## A beginner's guide to choosing among films that contain magnesium by surface energy

Using LDA in CP2K, we calculate the surface energy of one candidate at a time, looking among 15 films that contain magnesium for one that gives 1.03 J/m² within 0.05 J/m². Before we start, it helps to look at the mean nearest-neighbour distance of each candidate, which is known from earlier calculations.

| candidate | crystal structure | film | mean nearest-neighbour distance (Å) |
|---|---|---|---|
| NaMgSb(001) | P4/nmm | 7.6 Å | 3.042 |
| MgZn2CdO4(010) | Amm2 | 11.8 Å | 1.931 |
| MgTe(10-10) | NiAs type | 10.9 Å | 2.929 |
| Mg3Cd(10-11) | P6_3/mmc | 3.7 Å | 2.954 |
| MgSnO3(0001) | R-3 | 4.7 Å | 1.939 |
| MgZnO2(110) | P4/mmm | 4.3 Å | 2.101 |
| MgZnSeS(11-20) | P3m1 | 6.1 Å | 2.344 |
| MgF2(001) | rutile | 6.2 Å | 1.898 |
| MgO(110) | zinc blende | 8.0 Å | 1.920 |
| MgSc(110) | CsCl type | 5.0 Å | 2.974 |
| YMg(110) | CsCl type | 13.4 Å | 3.193 |
| MgSnN2(11-20) | R3m | 6.8 Å | 1.980 |
| MgNi(110) | CsCl type | 10.6 Å | 2.533 |
| MgIn(110) | P4/mmm | 13.9 Å | 3.132 |
| Mg2C(111) | antifluorite | 15.7 Å | 2.333 |

When we look at earlier results for films that contain magnesium, a larger mean nearest-neighbour distance tends to go with a lower surface energy. That gives us a sensible way to choose.

The first candidate is MgSnO3(0001), and its surface energy comes out as 1.17 J/m². The result is above the target. Following the rule of thumb, we move to a larger mean nearest-neighbour distance and choose MgZnO2(110) (2.101 Å), which gives 1.04 J/m². We are now close enough to the target of 1.03 J/m², and this crystal is the one we wanted.